### Finding a wanted bulk modulus among crystals that contain tellurium

Among 8 crystals that contain tellurium, one is sought whose bulk modulus equals 40.94 GPa within 0.30 GPa. Each candidate is calculated in turn with RPBE in SIESTA. The table below lists the formation energy of each candidate, taken from earlier calculations.

| candidate | formation energy (eV/atom) |
|---|---|
| Hg4TeSe3 (P-43m) | -0.39 |
| ZnHgTeSe (R3m) | -0.43 |
| MgHgTeSe (R3m) | -0.66 |
| Cs6TeSF2 (Fm-3m) | -1.83 |
| Hg4Te3Se (P-43m) | -0.34 |
| CdHgTeSe (R3m) | -0.42 |
| ZnCd2Te2S (P3m1) | -0.44 |
| Hg4TeS3 (P-4m2) | -0.40 |

For crystals that contain tellurium, earlier results show a general trend: where the formation energy is higher, the bulk modulus is mostly higher. This trend guides the choice.

1. For the first candidate, MgHgTeSe, the calculated bulk modulus is 35.66 GPa.
2. This is too low, so the next candidate should have a higher formation energy: CdHgTeSe, with -0.42 eV/atom. It gives 36.28 GPa.
3. The value falls short of the target. The next choice is Hg4Te3Se, which has a higher formation energy of -0.34 eV/atom, and the calculation gives 40.78 GPa.

This is close enough to the target of 40.94 GPa, and the search among the crystals ends here.